This entry records the search for the thickness of a film with (100) faces at which the mean nearest-neighbour distance of K2S3 (Cmc2_1) reaches 2.47 Å, within 0.01 Å. Each run is a PBE calculation performed in GPAW 26.7.0. Calculations are available only at the following settings: 3.7, 7.3, 11 and 14.7 Å.

A first calculation at 11 Å returns 2.52 Å. As the result exceeds the target and the direction of change is not yet known, a further run follows at 7.3 Å, giving 2.51 Å. The last step moved the value in the right direction but not far enough, so the next run is made further on, at 3.7 Å. It gives 2.47 Å. The run at 3.7 Å, giving 2.47 Å, satisfies the target of 2.47 Å. In all, three runs were made.